**Finding a target ionisation energy among films that contain zinc**

The aim was to find which of 13 films that contain zinc had an ionisation energy of 7.409 eV, within 0.100 eV. The ionisation energy was calculated for one candidate at a time with LDA in VASP 6.6.1. Before these calculations, all structures were relaxed with HSE06. Values of the band gap were available from earlier calculations for all candidates. They are collected in the table below.

```
candidate          crystal structure    film  band gap (eV)
MgZnSe2(110)                   I-42d   8.2 Å          2.192
Zn3Hg2Se5(100)                  Imm2   8.2 Å          1.081
Zn4BeTe2Se3(100)                Imm2   6.1 Å          1.416
ZrZnN2(11-20)                   P3m1   9.8 Å          2.165
CdZnS2(110)                    I-42d   7.9 Å          1.833
Sr2ZnCu2S2O2(100)             I4/mmm   6.0 Å          0.243
Zn2GaNO2(100)                 Cmc2_1   9.6 Å          1.438
Mg2ZnSe2S(100)                Cmc2_1  18.5 Å          2.343
ZnGeO3(100)                     Pnma  10.1 Å          1.649
ZnAl4As4Se(11-20)                R3m   8.0 Å          1.257
LaZnPO(100)                   P4/nmm  12.0 Å          1.035
ZnMoO4(110)                     P2/c   3.6 Å          3.192
ZnSiO3(11-20)                    R-3   9.5 Å          2.926
```

The choice of the next candidate was guided by earlier results for films that contain zinc: in these, a larger band gap was mostly found together with a higher ionisation energy.

The first candidate was Zn3Hg2Se5(100), with an ionisation energy of 5.763 eV. To raise the value, a larger band gap was needed. MgZnSe2(110), with a band gap of 2.192 eV, came next and gave 6.190 eV. Being too low, this pointed to a crystal with a larger band gap. The choice was ZnSiO3(11-20), with 2.926 eV, and it gave 7.452 eV. With this, the crystal matching 7.409 eV had been found, after three runs.